Candidates are drawn from 10 crystals that contain aluminium, and for each in turn the bulk modulus is calculated with MACE-MPA-0 in MACE. The aim is a value of 102 GPa, within 6 GPa.

For each candidate, the formation energy has already been calculated. The values are as follows.

| candidate | formation energy (eV/atom) |
|---|---|
| AlGaInSbAs2 (C2) | -0.26 |
| Sc7AlN8 (C2/m) | -1.83 |
| TiNbAl4 (Amm2) | -0.40 |
| Al3NiPtIr (P4mm) | -0.84 |
| Y6ScAlN8 (P2/m) | -1.59 |
| TiAlN2 (P4/mmm) | -1.34 |
| AlBSbAs (Pm) | 0.12 |
| BaSrAl8 (Cmmm) | -0.23 |
| AlB5As2P4 (Cm) | -0.15 |
| Al2GaCo3 (P4/mmm) | -0.50 |

Earlier results for crystals that contain aluminium show that those with a higher formation energy mostly have a lower bulk modulus. This guides the choice of candidate. BaSrAl8 is taken first. Its bulk modulus is 55 GPa. The value lies below the target, so Al3NiPtIr, whose formation energy of -0.84 eV/atom is lower, is calculated next, giving 207 GPa. Drawing a straight line through the two latest results gives a formation energy of roughly -0.42 eV/atom. TiNbAl4, with -0.40 eV/atom, is nearest among those remaining and returns 140 GPa. The value lies above the target, so AlGaInSbAs2, whose formation energy of -0.26 eV/atom is higher, is calculated next, giving 55 GPa. The search ended without a match. On the results so far and the rule that guided the search, the wanted crystal should have a formation energy between -0.40 eV/atom and -0.26 eV/atom, but none of the untried candidates falls within that range. The closest result was that of TiNbAl4, at 140 GPa.